At which thickness of a film with (110) faces does the ionisation energy of GaSb (zinc blende) come to 4.591 eV, within 0.006 eV? This is determined here by calculations with PBE, carried out in VASP 6.6.1. Runs can be performed at 6.6, 8.8, 11 and 13.2 Å, and at no settings in between.

A first calculation at 11 Å returns 4.497 eV. As the result is too low and the direction of change is not yet known, we try 13.2 Å next and obtain 4.478 eV.

Turning back past the earlier setting, the next run at 8.8 Å yields 4.533 eV, as the previous step moved away from the target. The direction was correct, but the step fell short. Continuing to 6.6 Å gives 4.588 eV. After four runs, the target is reached: 6.6 Å gives 4.588 eV, close enough to 4.591 eV.